Target mean nearest-neighbour distance of ZrTiSi4 (Amm2) by varying the pressure

Question: which pressure gives ZrTiSi4 (Amm2) a mean nearest-neighbour distance of 2.4927 Å, to within 0.0020 Å? Runs with the chgnet package at the CHGNet 0.3.0 level settle it. No setting other than 0, 4, 8 and 12 GPa can be run.

The first run, at 0 GPa, gives 2.5279 Å. The value so far is too high. Since pressure usually brings the atoms closer together, the next setting is 4 GPa, which gives 2.5152 Å. A straight line through the last two runs reaches the target near 11.1 GPa. The nearest available setting, 12 GPa, gives 2.4939 Å. The target, 2.4927 Å, is met within tolerance, and the search ends.